# Searching crystals that contain molybdenum for a target minimum direct gap

This part of the data set looks for a crystal among 14 crystals that contain molybdenum whose minimum direct gap is 1.78 eV, to within 0.02 eV. Candidates are calculated one after the other with PBE+D3(BJ) in VASP. For each candidate, the volume per atom is already available from earlier calculations and is collected in the table that follows.

```
candidate,structure,volume per atom (Å³)
Mo3TeSe4S,Cm,20.11
WMo2S6,P3m1,17.24
Mo2SeS3,P-3m1,17.86
WMoS4,Pm,17.28
WMoSe4,C2/m,19.81
Mo2TeS3,Imm2,19.16
W3MoSe3S5,Pm,18.29
W3MoTeS7,Cm,18.37
WMo3Se5S3,Pm,18.89
W3MoS8,Imm2,17.38
WMoS4,P-3m1,17.34
Mo4Se5S3,Cm,18.82
MoS2,R3m,17.17
MoS2,P6_3/mmc,17.27
```

For crystals that contain molybdenum, earlier results show that the volume per atom and the minimum direct gap mostly move in opposite directions, with a larger volume per atom usually meaning a smaller minimum direct gap. This pattern guided which candidates were tried.

A first calculation, for W3MoTeS7, returns 1.46 eV.

Being below the target, this calls for a smaller volume per atom. The next candidate is therefore WMoS4 (Pm), whose volume per atom of 17.28 Å³ leads to 1.59 eV.

The value falls short, so MoS2 (R3m) is calculated next, as its volume per atom of 17.17 Å³ is smaller. This gives 1.77 eV.

This crystal is therefore the one the search was looking for, found after three runs.